## Which strain along [1-100] under uniaxial stress yields the wanted mean nearest-neighbour distance in Ge9Sn (R3m)

Which strain along [1-100] under uniaxial stress gives Ge9Sn (R3m) a mean nearest-neighbour distance of 2.4715 Å? A deviation of up to 0.0005 Å is accepted. The mean nearest-neighbour distance is calculated with PBEsol in the unnamed code. Calculations can be done for -3.6, -2.4, -1.2 and 0 % and for no other setting.

The first setting tried is 0 %. It yields 2.4725 Å. Current value: too high. Because stretching a crystal usually moves its atoms apart, we move to -2.4 %. Result: 2.4659 Å. The results at -2.4 % and 0 % bracket the target. Next is -1.2 %, which lies between them. It gives 2.4701 Å. Between -1.2 % and 0 % there is no further setting to try. Their results enclose 2.4715 Å but lie outside the tolerance. 0 % comes closest, with 2.4725 Å. Interpolating gives roughly -0.5 %.